## Determination of the biaxial strain in its plane that sets the film height of ZrBrN (single layer)

This search looks for the biaxial strain in its plane that gives ZrBrN (single layer) a film height of 6.561 Å, allowing 0.010 Å. All runs are done in VASP with RPBE. The available settings are restricted to -2, -1, 0, +1 and +2 %.

A first calculation at 0 % gives 6.617 Å. The result exceeds the target, and one run gives no direction. The second run, at +2 %, yields 6.512 Å. A straight line through the last two runs reaches the target at about +1.1 %. The nearest available setting is +1 %, which gives 6.565 Å. This is within the tolerance of the target, and the search stops after three runs.